### Tuning the density of CdCN2 (R-3m) by share of Cd replaced by Hg

This memo records a search for the share of Cd replaced by Hg at which CdCN2 (R-3m) reaches a density of 6.7 g/cm³, give or take 0.2 g/cm³. All runs use SCAN+rVV10 in VASP 6.6.1. For this check, calculations are possible at 0, 33.3, 66.7 and 100 % only, and I cannot add intermediate settings.

My first setting was 0 %, which gives 4.8 g/cm³. I began at one end of the available settings. The value was too low, so the only settings left to try were on one side, and I continued with 33.3 %. It gave 5.7 g/cm³.

From the last two runs, a linear estimate points to about 70 %, so I chose 66.7 % as the nearest available setting. It gives 6.4 g/cm³. Closer, but still short of the target. Going further, to 100 %, gives 7.2 g/cm³. I found no setting that works. 66.7 % and 100 % are adjacent settings whose results bracket 6.7 g/cm³, yet both miss it by more than the tolerance. The nearer one is 66.7 %, at 6.4 g/cm³. Linear interpolation puts the target at roughly 79 %.